This section asks which of 14 crystals of three elements reaches a formation energy of -1.03 eV/atom, to within 0.05 eV/atom. Candidates are calculated one by one with PBEsol in GPAW. The following table lists the mean atomic mass, which is known for every candidate.

| candidate | mean atomic mass (u) |
|---|---|
| AlCo2Rh (Immm) | 61.9 |
| Si3Ge5Sn2 (R3m) | 68.5 |
| Al5InAs6 (P31m) | 58.3 |
| Mn2CoGe (F-43m) | 60.4 |
| MnFePt2 (P4/mmm) | 125.2 |
| CaZrFe4 (F-43m) | 59.1 |
| Hg3Pt3Sn2 (Pm) | 178.1 |
| ZnNiW6 (Pm-3) | 153.4 |
| Ga2InSb3 (C222_1) | 103.3 |
| NbFeO4 (I-4m2) | 35.5 |
| Ni2RuGe6 (P-3m1) | 72.7 |
| LaPS4 (I-4) | 49.7 |
| Ga3Pb2S2 (R-3m) | 98.2 |
| Ti2InC (P6_3/mmc) | 55.6 |

Within crystals of three elements, earlier results show a trend. Those whose mean atomic mass is higher mostly have a formation energy that is higher. This trend guides which candidate is taken next.

1. The first candidate is AlCo2Rh. Its formation energy comes out as -0.28 eV/atom.
2. Since the result is too high, NbFeO4 is chosen next for its lower mean atomic mass of 35.5 u. It yields -2.09 eV/atom.
3. A straight line through the last two results puts the target at a mean atomic mass of about 51.0 u. Of the crystals left, LaPS4 comes nearest (49.7 u) and gives -1.06 eV/atom.

The result meets the target of -1.03 eV/atom within the tolerance. This crystal is the one sought, and the search ends after three runs.